### Looking through crystals that contain sodium for a given elastic constant C44

I used SevenNet-0 in SevenNet 0.13.0 to find which of 10 crystals that contain sodium reaches an elastic constant C44 of 59 GPa. The tolerance was 2 GPa, and each run covered one candidate. Here is the volume per atom of each candidate, taken from earlier calculations.

```json
[
  {"candidate": "NaInO", "structure": "P4/mmm", "volume per atom (Å³)": 17.4},
  {"candidate": "Na2LiSbO4", "structure": "P-6m2", "volume per atom (Å³)": 13.5},
  {"candidate": "NaAuCl2", "structure": "P4/mmm", "volume per atom (Å³)": 21.9},
  {"candidate": "Na2V3Cl8", "structure": "R-3m", "volume per atom (Å³)": 24.1},
  {"candidate": "Na2PtC2", "structure": "P-3m1", "volume per atom (Å³)": 18.8},
  {"candidate": "NaLaTi2O6", "structure": "Fm-3m", "volume per atom (Å³)": 11.9},
  {"candidate": "NaInSe", "structure": "P4/mmm", "volume per atom (Å³)": 33.1},
  {"candidate": "KNaBi2O6", "structure": "R3", "volume per atom (Å³)": 16.6},
  {"candidate": "NaLaSn2O6", "structure": "P4/mmm", "volume per atom (Å³)": 13.6},
  {"candidate": "NaInS", "structure": "P4/mmm", "volume per atom (Å³)": 28.3}
]
```

I went by a trend seen in earlier results for crystals that contain sodium. Those with a larger volume per atom mostly have a lower elastic constant C44. The search began with NaLaTi2O6. That gives 85 GPa. The result is above the target. I moved to a crystal with a larger volume per atom, Na2PtC2 with 18.8 Å³. It comes out at 8 GPa. A straight line through the last two results puts the target at a volume per atom of about 14.2 Å³. NaLaSn2O6 comes nearest among those left, at 13.6 Å³. It gives 58 GPa. That settles it, after three runs in total.